**Selecting from crystals that contain gallium by formation energy**

Using PET-MAD-S 1.6+D3(BJ) in UPET 0.3.1, we calculate the formation energy of 9 crystals that contain gallium one at a time until one comes to -0.285 eV/atom, within 0.040 eV/atom. The mean nearest-neighbour distance of each candidate is known from earlier calculations and is listed below.

```
candidate       structure  mean nearest-neighbour distance (Å)
Ga3In3Sb2As2P2       Pmm2                                2.510
Ga3InN4              P3m1                                1.958
GaIn2As3             Imm2                                2.507
Al5Ga3N8               Cm                                1.892
Al2Ga3InP6             R3                                2.367
Al2GaIn9Te3Se9       P31m                                2.629
Al6Ga2P7N              Cm                                2.217
Al5GaN6              P31m                                1.887
Ga3InSb4             P3m1                                2.662
```

In earlier results for crystals that contain gallium, candidates with a larger mean nearest-neighbour distance have mostly had a higher formation energy, which points the search in a useful direction.

We start with Al2Ga3InP6, whose formation energy comes out as -0.539 eV/atom.

The value is below the target, so we turn to a crystal with a larger mean nearest-neighbour distance. For Ga3In3Sb2As2P2, at 2.510 Å, the result is -0.292 eV/atom.

That matches -0.285 eV/atom within the tolerance, so this crystal is the one sought, found after two runs.